Tuning the volume per atom of Co3IrSi4 (R3) through the strain along [0001] under uniaxial stress

The aim is to find the strain along [0001] under uniaxial stress at which the volume per atom of Co3IrSi4 (R3) reaches 11.73 Å³, within 0.01 Å³. Calculations with rVV10 in the unnamed plane-wave code are used to answer this. Only the settings -1, 0, +1 and +2 % were available for the runs.

We start at +1 %, where the calculation yields 11.83 Å³. At this point the result is too high. It is known that stretching a crystal usually gives it more volume. This points the search toward -1 %, where the value is 11.74 Å³. This is within the tolerance of the target, so the search ends here.